Calculations with MACE-MPA-0 in MACE are used to find at which pressure the density of Ti7C2N5 (C2/m) equals 5.447 g/cm³, within 0.010 g/cm³. Calculations are available only at 0, 4, 8 and 12 GPa.

The first run, at 0 GPa, gives 5.232 g/cm³. So far the value is too low. It is known that pressure raises the density, and this points to 4 GPa as the next setting. The calculation there gives 5.308 g/cm³. Drawing a straight line through the last two results puts the target near 11.3 GPa. The run is made at 12 GPa, the nearest available setting, and gives 5.451 g/cm³. Since the value is now within the tolerance, no further runs are needed. The search took three runs in all.

Each of the runs described so far appears in the table below, in the order in which it was carried out.

```
pressure (GPa)  density (g/cm³)
0                         5.232
4                         5.308
12                        5.451
```